The aim is to identify, among 9 crystals of space group R3m that contain silicon, a crystal with a density of states near the Fermi level within 0.02 states/eV per atom of 0.42 states/eV per atom. The density of states near the Fermi level is obtained with LDA in VASP 6.6.1 for a single candidate at a time.

Listed below is the volume per atom of each candidate, as found in earlier calculations.

```
candidate   volume per atom (Å³)
Fe3Co3Si2                   10.3
Zr2Ta2SiC3                  13.1
Na4HgRh2Si                  16.8
Si5Ge2C3                    14.2
Ta2Nb2SiC3                  12.3
Si3Ge4Sn                    22.5
Ag4HgRh2Si                  15.3
TaNbSiC                     13.8
TaMoSiC                     13.1
```

Earlier results for crystals of space group R3m that contain silicon show that those with a larger volume per atom mostly have a lower density of states near the Fermi level. This guides the choice of candidates.

For Ag4HgRh2Si, the first candidate, the calculation yields 0.51 states/eV per atom. As the result exceeds the target, the next candidate should have a larger volume per atom. Na4HgRh2Si, with 16.8 Å³, gives 0.41 states/eV per atom. Since this result is within the tolerance, the crystal in question is the one looked for.